The aim was to find the pressure for which the lattice parameter b of Al2GaSb2As (Imm2) equals 12.46 Å to within 0.02 Å. To this end, PET-OMat-S calculations were run with UPET 0.3.1. No runs can be carried out except at 0, 1.5, 3, 4.5 and 6 GPa.

A first calculation was made at 0 GPa, yielding 12.86 Å. So far the result is too high. It is known that pressure usually shortens the lattice parameters. Accordingly, 3 GPa is chosen as the next setting, and 12.65 Å is obtained. According to a straight line through the last two runs, the target lies at about 5.7 GPa. The closest setting available, 6 GPa, gave 12.47 Å. The tolerance is met, and the search is concluded with three runs in total.

A record of the runs, in the order in which they were made, is given below.

| pressure (GPa) | b (Å) |
|---|---|
| 0 | 12.86 |
| 3 | 12.65 |
| 6 | 12.47 |